**Search over pressure for a wanted density of states near the Fermi level of Cr2HF (P-4m2)**

This search looked for the pressure that brought the density of states near the Fermi level of Cr2HF (P-4m2) to 0.66 states/eV per atom, with a tolerance of 0.01 states/eV per atom, using r2SCAN in VASP 6.6.1. The crystal structures had been relaxed with PBE before these calculations. The set of settings at which runs could be made was restricted to 0, 1.5, 3 and 6 GPa.

Starting at 0 GPa, the calculated value was 0.87 states/eV per atom. A value that was too high came from the first run, which had used the setting at the end of the range. The search therefore continued with 3 GPa on the only side left, and this run gave 0.71 states/eV per atom. The direction was right but the distance too short, so 6 GPa was tried next and gave 0.66 states/eV per atom. With the result within the tolerance around the target of 0.66 states/eV per atom, the search was complete after three runs.